The substitution energy is calculated with r2SCAN in the unnamed plane-wave code for one candidate at a time, until one of 12 point defects in crystals that contain nitrogen gives 3.174 eV within 0.100 eV.

For each candidate, the change in volume per atom from previous calculations is shown in the table below.

```
candidate   crystal structure                      defect  change in volume (%)
AlGa2In3N6                 Cm  Si-doped, cell of 36 atoms                 −0.61
Ta2W2CN3                 P3m1   O-doped, cell of 32 atoms                  0.65
TaW7N8                     Pm  Ti-doped, cell of 32 atoms                 −0.51
Hf4TiN5                I4/mmm  Zr-doped, cell of 50 atoms                  0.18
Ti2GaN               P6_3/mmc  Sn-doped, cell of 32 atoms                  1.23
Zr4HfC2N3                  Cm   B-doped, cell of 30 atoms                  0.76
Hf2TiNb3N6               P3m1   S-doped, cell of 48 atoms                  2.07
HfNb3C2N2               P-6m2   S-doped, cell of 32 atoms                  3.06
ZrNbN2                  P-6m2   C-doped, cell of 36 atoms                  0.34
Zr3InN2              P6_3/mmc   B-doped, cell of 36 atoms                  1.32
TiMo3N4                 P-6m2  Bi-doped, cell of 32 atoms                  4.02
Mg3WN4                 Pmn2_1   V-doped, cell of 32 atoms                 −0.89
```

The choice is guided by a trend seen in earlier results for point defects in crystals that contain nitrogen: the change in volume per atom and the substitution energy mostly rise together.

For Zr-doped Hf4TiN5, the first candidate, the substitution energy comes out as −0.050 eV. Too low. A larger change in volume per atom is chosen next, that of S-doped Hf2TiNb3N6 (2.07 %), which yields 3.219 eV. This crystal is therefore the one that was sought, and the search ends.